We want the pressure at which InAgS2 (R-3m) has a mean nearest-neighbour distance of 2.57 Å, to within 0.01 Å. To find it we run HSE06 in the unnamed code at several settings. Only 0, 4, 8 and 16 GPa are available as settings for a run.

Starting point: 4 GPa, which gives 2.64 Å. The value so far is too high. Since pressure usually brings the atoms closer together, the next setting to try is 16 GPa, which gives 2.57 Å. That is within the tolerance, so the search ends here.